The volume per atom of GeO (P4/nmm) should come to 13.600 Å³, within 0.020 Å³. Calculations in VASP 6.6.1 with r2SCAN+rVV10 show at which pressure this happens. Runs are possible only at 0, 0.5, 1 and 1.5 GPa.

A run at 0.5 GPa opens the search with 13.449 Å³.

Because pressure lowers the volume per atom, a value that is too low calls for a step toward 0 GPa. That run yields 13.592 Å³.

The value falls within the tolerance. No further run is needed.